At which biaxial strain in the (001) plane does the density of ZrBr4 (P2/c) reach 4.009 g/cm³, to within 0.020 g/cm³? Calculations with rev-vdW-DF2 in Quantum ESPRESSO are used to find out. Runs are possible at -3, -1.5, 0, +1.5 and +3 % and at no other settings.

Starting at 0 %, we obtain 4.207 g/cm³.
The current value is too high. It is known that stretching a crystal usually lowers its density, so the appropriate next step is +1.5 %, for which the value is 4.111 g/cm³.
A linear estimate from the last two runs puts the target at roughly +3.1 %. We therefore run at +3 %, the closest available setting, and obtain 4.018 g/cm³.
Since this is close enough to 4.009 g/cm³, the search ends at this point.